The share of Zn replaced by Cd is sought at which the volume per atom of MgZn3O4 (Pm) reaches 13.974 Å³, within 0.200 Å³. This is answered by calculations with PBEsol in VASP 6.6.1. Only the settings 0, 33.3, 66.7 and 100 % are available for runs.

First, 33.3 % is tried. It gives 12.871 Å³. This is too low. From one run, the direction is not known. So a second run is made at 0 %. It gives 11.857 Å³. From a linear estimate, the target is expected near 70 %. So 66.7 % is used, as the closest setting. The result is 13.913 Å³. This is within the tolerance, and the search ends.

The table below lists each run from the text above. The order is that in which the runs were made.

| share replaced (%) | volume per atom (Å³) |
|---|---|
| 33.3 | 12.871 |
| 0 | 11.857 |
| 66.7 | 13.913 |